This entry tracks a search for the biaxial strain in the (111) plane that brings the in-plane stress of ZrCu (CsCl type) to -2.1 GPa, within 0.4 GPa, using PBEsol calculations in GPAW 26.7.0. Bear in mind that we can only look at -2, -1, +1 and +2 %, since those are the settings for which runs can be done here.

The search begins at +1 %, which gives 2.0 GPa.

The value so far is too high. Since more stretching needs more tensile stress, the next setting to try is -1 %, which gives -2.0 GPa.

That is close enough to the target of -2.1 GPa, and the search ends.